This search asks which of 14 crystals that contain tungsten has a formation energy of -0.3885 eV/atom, within 0.0300 eV/atom. We calculate the formation energy with PBEsol in GPAW 26.7.0, one candidate at a time.

Each candidate already has a mean nearest-neighbour distance from earlier calculations. The table collects these values.

| candidate | mean nearest-neighbour distance (Å) |
|---|---|
| TaNbW2 (P4/mmm) | 2.777 |
| WB2 (R-3m) | 1.931 |
| TaNbW2Si8 (Cmmm) | 2.640 |
| Cr2WB3 (Cmcm) | 1.985 |
| MnWSi2 (Amm2) | 2.391 |
| YTaW2Mo2 (Imm2) | 2.818 |
| Ta2W4CN5 (Cm) | 2.178 |
| VW3Si8 (Cmmm) | 2.575 |
| WSi2 (P6_222) | 2.565 |
| W2Mo4Si3C3 (P321) | 2.279 |
| WGeO5 (Amm2) | 1.857 |
| ZrTaAl12WMo (Pmm2) | 2.698 |
| NiW3 (Fm-3m) | 2.664 |
| WMo3 (P2/m) | 2.712 |

This trend holds for crystals that contain tungsten in earlier results: as the mean nearest-neighbour distance gets larger, the formation energy mostly gets higher. It guides which candidate comes next.

1. First, we calculate TaNbW2 and obtain -0.0731 eV/atom.
2. To bring the value down, the next candidate is WSi2, with a smaller mean nearest-neighbour distance of 2.565 Å. It gives -0.3738 eV/atom.

That matches the target of -0.3885 eV/atom within the tolerance, and the search ends after two runs.